# Strain along [001] under uniaxial stress needed for a given band gap in Bi2SeO2 (I4/mmm)

We look for the strain along [001] under uniaxial stress that brings the band gap of Bi2SeO2 (I4/mmm) to 0.78 eV, within 0.01 eV, using r2SCAN+D4 calculations in VASP. All calculations use structures relaxed earlier with PBE. Runs are possible only at the following settings: -1.5, -0.75, 0, +0.75 and +1.5 %.

First run: 0 %, giving 0.74 eV. The value is below the target, but one run cannot show the direction. At -0.75 % the result is 0.72 eV.

A straight line through the last two runs reaches the target at about +1.50 %. The nearest available setting is +1.5 %, which gives 0.78 eV. The result is close enough to 0.78 eV, and the search is complete after three runs.